We look for a crystal with a minimum direct gap of 1.75 eV, within 0.20 eV, among 13 crystals of space group P2_1/m, calculating one candidate after another with r2SCAN+D3(BJ) in VASP. Earlier calculations already give the volume per atom of each candidate, as the table below shows.

```
candidate  volume per atom (Å³)
Sn2SeS3                   23.92
ScHO2                      8.94
Mo2TeSe2S                 21.52
TiS3                      18.38
ZrS3                      20.78
HfS3                      20.23
Sb4Se3S3                  26.08
SbPO4                     13.38
PtSeS                     19.91
ZnSnO2                    14.74
SnSeS                     24.70
ZrSe3                     23.95
BiSbTe3                   33.96
```

For crystals of space group P2_1/m, past results indicate that the volume per atom and the minimum direct gap tend to move in opposite directions. A larger volume per atom therefore points to a smaller minimum direct gap, which informs the next choice.

We start with PtSeS, which gives 0.74 eV.

Too low, so we turn to a smaller volume per atom, choosing ZnSnO2 (14.74 Å³), which gives 1.70 eV.

This is the crystal being sought, so the search ends here.